## Selecting a crystal from crystals with the wurtzite structure by its lattice parameter c

The question is which of 11 crystals with the wurtzite structure has a lattice parameter c within 0.100 Å of 6.448 Å. Calculations with WC in Quantum ESPRESSO 7.5 are made for one candidate after another. The mean atomic mass of each candidate is already known and listed below.

```
candidate  mean atomic mass (u)
WP                          107
MgSe                         52
BeTe                         68
HgTe                        164
WAs                         129
WN                           99
MgTe                         76
WC                           98
AlSb                         74
AlN                          20
BAs                          43
```

Earlier results for crystals with the wurtzite structure show that those with a higher mean atomic mass mostly have a larger lattice parameter c. This guides the choice of candidates.

The first candidate, AlSb, gives 7.144 Å. The result is above the target. The next candidate, BAs, has a lower mean atomic mass of 43 u and gives 5.571 Å. A result that is too low calls for a higher mean atomic mass. The candidate BeTe has 68 u. It yields 6.537 Å. The target is reached with BeTe, which gives 6.537 Å, after three runs.